The aim is to find the pressure that brings the lattice parameter b of Re3B (Cmcm) to 9.3327 Å, within 0.0030 Å. Each run is a PBE calculation in VASP. For reference, the available settings are 0, 3, 6 and 9 GPa, and no others.

We begin at 0 GPa, which gives 9.4017 Å. The value so far is too high. Since pressure usually shortens the lattice parameters, the next run moves to 3 GPa, which gives 9.3790 Å. A linear estimate based on the two most recent runs points to about 9.1 GPa. Running at the nearest setting, 9 GPa, gives 9.3347 Å. The value is now close enough to 9.3327 Å, and the search ends after three runs.

All runs described so far appear in the following table, in the order they were carried out.

| pressure (GPa) | b (Å) |
|---|---|
| 0 | 9.4017 |
| 3 | 9.3790 |
| 9 | 9.3347 |